### Worked solution: a target maximum zone-centre phonon frequency without LO shift among crystals of space group Amm2

Problem: which of 15 crystals of space group Amm2 has a maximum zone-centre phonon frequency without LO shift of 344.9 cm⁻¹, within 20.0 cm⁻¹? I calculate the maximum zone-centre phonon frequency without LO shift with SevenNet-0 in SevenNet, one candidate at a time.

From earlier calculations, the candidates have the following volumes per atom.

\begin{tabular}{lr}
\hline
candidate & volume per atom (Å³) \\
\hline
Li2NbSbO6 & 15.0 \\
ZrNbSi4 & 16.1 \\
KScHf2O6 & 14.0 \\
BaSrZr2O6 & 15.1 \\
Zr2VRu3Si3 & 15.3 \\
Nb2VRu3Si3 & 14.7 \\
Ti3Al8W & 15.8 \\
KScZr2O6 & 14.6 \\
Ba2NbInO6 & 15.3 \\
KLaHf2O6 & 14.1 \\
La2AgSi3Ge3 & 21.9 \\
K2CuAuO4 & 19.4 \\
KScTi2O6 & 12.2 \\
AuPd5Sn2 & 17.0 \\
KLaTi2O6 & 12.3 \\
\hline
\end{tabular}

In earlier results for crystals of space group Amm2, the maximum zone-centre phonon frequency without LO shift is mostly lower when the volume per atom is larger. This tells me which candidate to try.

First I calculate KScZr2O6: 771.8 cm⁻¹.

Too high. I move to a larger volume per atom and choose K2CuAuO4 (19.4 Å³), which gives 587.5 cm⁻¹.

The result is above the target. Next I try La2AgSi3Ge3, whose volume per atom is larger (21.9 Å³), and obtain 350.8 cm⁻¹.

The result is within the tolerance, so this is the crystal I wanted.